Which of 9 crystals that contain chlorine has a density of 2.322 g/cm³, to within 0.100 g/cm³? Candidates are calculated one after another with r2SCAN in the unnamed code. The table below gives the known mean atomic mass for every candidate.

```
candidate           mean atomic mass (u)
Ag2BrCl (P4/mmm)                      83
SrBiClO2 (Cmcm)                       73
ZnPb2Cl6 (I4/mmm)                     77
BaCl2 (Pnma)                          69
K2Na2Cl2O (I4/mmm)                    30
Cs4Sn4BrCl11 (Pm)                     74
CsAuCl3 (I4/mmm)                      87
Cs4GeSnICl11 (Cm)                     69
K3MoCl6 (Fm-3m)                       43
```

The search is guided by earlier results for crystals that contain chlorine: in these, a higher mean atomic mass is mostly accompanied by a higher density.

Cs4Sn4BrCl11 is taken as the starting candidate, and its density is found to be 3.722 g/cm³.

With the value too high, BaCl2 is chosen next for its lower mean atomic mass of 69 u. The calculation returns 3.888 g/cm³.

For BaCl2 the value moved in the wrong direction. This indicates that the mean atomic mass does not fully determine the result, and the search goes on. With the value too high, K3MoCl6 is chosen next for its lower mean atomic mass of 43 u. The calculation returns 2.312 g/cm³.

With this result inside the tolerance, the crystal sought has been found after three runs.